The question here is at which share of Hf replaced by Ti the longitudinal speed of sound of HfNiSn (half-Heusler) reaches 5.296 km/s, within 0.040 km/s, and calculations with PET-OMAD-S in UPET 0.3.1 are used to answer it. It should be kept in mind that the available settings are restricted to 0, 25, 50, 75 and 100 %, and no calculation can be performed between or beyond them.

Starting at 25 %, one obtains 4.644 km/s. As the result is too low and one run is not enough to tell the direction, we try 75 % next, which gives 5.198 km/s. Moving on in the same direction, as the last step did not go far enough, we reach 100 %, where the calculation gives 5.412 km/s. With 75 % and 100 % adjacent among the available settings and their results lying on opposite sides of 5.296 km/s, no setting remains that could satisfy the tolerance. The nearest result, 5.198 km/s, comes from 75 %. A linear estimate between the two suggests that the target would be met at about 86 %.